Among 17 crystals that contain magnesium, I searched for one with a minimum direct gap of 1.533 eV, within 0.200 eV. The calculations used PBE in Quantum ESPRESSO, one candidate per run. The volume per atom of every candidate is already known from earlier calculations. I have listed them below.

| candidate | volume per atom (Å³) |
|---|---|
| MgO2 (R-3m) | 10.375 |
| MgCdS2 (R-3m) | 19.410 |
| MgZn3Te4 (Pmm2) | 30.695 |
| MgZnCd2Te4 (Cm) | 34.142 |
| SrMg2FeH8 (P-3m1) | 9.588 |
| MgSe (P6_3mc) | 26.930 |
| MgP2O6 (C2/c) | 11.789 |
| Ba3Mg2ZnB3O9F3 (R3) | 14.005 |
| MgHf2CdO6 (R3) | 12.595 |
| MgZrO3 (cubic perovskite) | 13.845 |
| CaMg2N2 (P-3m1) | 13.387 |
| MgZn3Se2S2 (P3m1) | 22.532 |
| Mg2SiO4 (I4/mmm) | 9.343 |
| MgCd7Te5Se3 (Cm) | 33.465 |
| MgHf2O5 (Cmcm) | 13.587 |
| MgZn5O6 (P3m1) | 12.305 |
| MgO (wurtzite) | 12.196 |

The choice was guided by earlier results for crystals that contain magnesium. In those, a larger volume per atom mostly came with a smaller minimum direct gap.

The first candidate is MgO. Its minimum direct gap comes out as 3.417 eV. That is too high. So the next candidate has a larger volume per atom: MgZn3Se2S2, at 22.532 Å³. It gives 1.606 eV. So this is the crystal that meets 1.533 eV.